The strain along [1-100] under uniaxial stress is sought at which the mean nearest-neighbour distance of TaNbMo3 (R3m) comes to 2.721 Å, within 0.001 Å. The mean nearest-neighbour distance is calculated with r2SCAN in VASP. Given: calculations can be carried out at 0, +1.2, +2.4 and +3.6 % and at no intermediate or further setting.

Starting at 0 %: 2.745 Å. Since the first run already sat at an end of the range and came out too high, every remaining candidate lies on one side of it. Next: +2.4 %. Result: 2.729 Å. A straight line through the last two runs reaches the target at about +3.6 %. The nearest available setting is +3.6 %, which gives 2.721 Å. The result lies within the tolerance around the target 2.721 Å. The search stops after three runs.